## Adjustment of shear strain between [0001] and [11-20] to reach a target mean nearest-neighbour distance in AlCu4 (R-3m)

The aim is to determine at which shear strain between [0001] and [11-20] the mean nearest-neighbour distance of AlCu4 (R-3m) reaches 2.55 Å, within 0.01 Å. This is addressed with calculations at the MACE-MPA-0 level in MACE. Calculations are available only at 0, +1.8, +3.6 and +5.4 %.

Initially, a run is made at 0 %. It returns 2.57 Å. A value that is too high at the very edge of the range leaves only one direction open. Accordingly, +1.8 % is tried next, with a result of 2.55 Å. The result meets the target of 2.55 Å within the tolerance, so the search stops after two runs.